Using GLLB-SC in GPAW, we calculate the band gap of 10 crystals of space group P1 that contain sulfur in sequence until one reaches 2.09 eV within 0.07 eV. These calculations start from structures relaxed with PBEsol. The following table gives the known mean atomic mass of every candidate.

```
candidate     mean atomic mass (u)
SiGeSeS3                        46
MgZnCd2Te2S2                    79
MgZnCd2Te3S                     91
MgZnCd2TeS3                     67
GePbSeS3                        76
Zn2CdHgS4                       72
Na6AsPSe4S4                     43
Hf2Sn2SeS7                      75
MgZnSi2S6                       34
GeSnSeS3                        61
```

For crystals of space group P1 that contain sulfur, a smaller band gap has mostly been found together with a higher mean atomic mass, and the selection relies on this.

We start with Hf2Sn2SeS7, which gives 0.73 eV.

To raise the result, the search moves to a lower mean atomic mass with SiGeSeS3 (46 u), which gives 3.35 eV.

Linear estimation gives a mean atomic mass of about 60 u for the target. Among the candidates left, GeSnSeS3 lies nearest at 61 u, and its result is 3.22 eV.

Since the value lies above the target, we choose Zn2CdHgS4, a crystal with a higher mean atomic mass (72 u). It returns 2.09 eV.

This is the crystal sought, and the search ends after four runs.